## Setting the transverse strain of MgIn2S4 (P6_3mc) by varying the strain along [1-100] under uniaxial stress

The aim is the strain along [1-100] under uniaxial stress at which MgIn2S4 (P6_3mc) has a transverse strain of −0.215 %, to within 0.040 %. Calculations use rev-vdW-DF2 in Quantum ESPRESSO. The choice is limited to -1, -0.5, +0.5 and +1 %, since calculations are possible at these settings and at no others.

The search begins at −1 %, with a result of 0.371 %. It is known that a crystal that is stretched in one direction usually shrinks across it. Because the current value is too high, the next run used −0.5 % and obtained 0.183 %. A straight line through the last two runs reaches the target at about +0.56 %. The nearest available setting, +0.5 %, gives −0.202 %. This is within the tolerance. The search is complete after three runs.

The table below lists every run described above, in the order in which they were made.

| strain (%) | transverse strain (%) |
|---|---|
| −1 | 0.371 |
| −0.5 | 0.183 |
| 0.5 | −0.202 |